Goal: a density of 8.10 g/cm³, within 0.20 g/cm³, among 10 crystals of space group R-3c that contain carbon. Method PET-OMat-S, program UPET, one crystal per run.

Listed below: candidates and mean atomic mass (known beforehand).

| candidate | mean atomic mass (u) |
|---|---|
| FeCO3 | 23.17 |
| CaCO3 | 20.02 |
| NiCO3 | 23.74 |
| CoCO3 | 23.79 |
| Fe3C | 44.89 |
| Ni3C | 47.02 |
| MgCO3 | 16.86 |
| Co3C | 47.20 |
| MnCO3 | 22.99 |
| Pd3C | 82.82 |

The choice of candidates relies on earlier results for crystals of space group R-3c that contain carbon, in which a higher mean atomic mass has mostly come with a higher density. Start with CoCO3: 4.08 g/cm³. This is too low, so the next candidate has a higher mean atomic mass: Co3C, with 47.20 u. It gives 8.13 g/cm³. This crystal fits. No further candidates checked.